Using GPAW with PBEsol, we change the biaxial strain in its plane for CdCl2 (single layer) until its film height lies within 0.01 Å of 2.84 Å. No setting other than -0.8, 0, +0.8 and +1.6 % can be run.

The first run, at 0 %, gives 2.87 Å.

The value exceeds the target. To find the direction, a second run is made at −0.8 %. It gives 2.90 Å.

From a straight line through the last two points, the target lies at about +0.80 %. At +0.8 %, the nearest available setting, the run gives 2.84 Å.

That meets the target 2.84 Å within the tolerance. Search complete after three runs.